The aim was a maximum zone-centre phonon frequency without LO shift of 617.45 cm⁻¹ for TaNbC2 (P4/mmm), within 0.40 cm⁻¹, by adjusting the strain along [110] under uniaxial stress. All runs were PBEsol calculations in VASP 6.6.1. The calculations can only be run at -0.75, 0, +0.75 and +1.5 %.

The first run, at +0.75 %, gave 620.31 cm⁻¹.
That is above the target. To see which way the value moves, a second run was needed, and at -0.75 % it gave 612.94 cm⁻¹.
Drawing a straight line through the last two results gives about +0.17 % for the target. The closest setting I could use was 0 %, and there the result was 617.48 cm⁻¹.
That falls within the tolerance, so no further runs were needed.